The search covers 15 point defects in crystals that contain gallium, looking for a maximum gap near the Fermi level of 1.017 eV give or take 0.100 eV. Each candidate is calculated in turn, with PBE in VASP.

Values of distance to the site's neighbours for the candidates come from earlier calculations and are given below.

```
candidate   crystal structure                                             defect  mean distance to neighbours (Å)
Al3GaP2N2                  Pm                         Se-doped, cell of 32 atoms                           2.4815
Ga3AlAs4                   Pm                                           16.7% Zn                           2.4642
Al5GaP6                  C222                          S-doped, cell of 24 atoms                           2.4478
La2AlGaO6                 R-3                         Sr-doped, cell of 30 atoms                           2.5451
Al2GaSb3                 Imm2                         Sn-doped, cell of 30 atoms                           2.6602
Ga2AsP                    R3m                                             25% Te                           2.7073
GaAlN2                 Pmc2_1                          B-doped, cell of 32 atoms                           1.6680
AlGa3P4                 P-43m                                           16.7% Hg                           2.5063
GaInAsP                   R3m                                             25% Zn                           2.4291
Al2Ga3N5                I-4m2                         Si-doped, cell of 50 atoms                           1.7893
MgAlGaO4                  R3m                                            6.25% N                           2.0102
GaAlAs2                    Cm                         Sn-doped, cell of 24 atoms                           2.6678
Mg2AlGa3O8                 Cm                                            6.25% F                           2.1684
GaP                     I-4m2  6.25% Sn, +2.4% biaxial strain in the (001) plane                           2.5694
Ga2O3                    C2/m                                           12.5% Ge                           1.8351
```

Earlier results suggest a rule for point defects in crystals that contain gallium. Those with a larger distance to the site's neighbours mostly show a smaller maximum gap near the Fermi level, and the next candidate is picked accordingly.

The first candidate is S-doped Al5GaP6, with a maximum gap near the Fermi level of 1.554 eV. Since the value is too high, GaP with 6.25% Sn is chosen for its larger distance to the site's neighbours of 2.5694 Å. Its result is 1.082 eV. This is the crystal in question, and the search ends.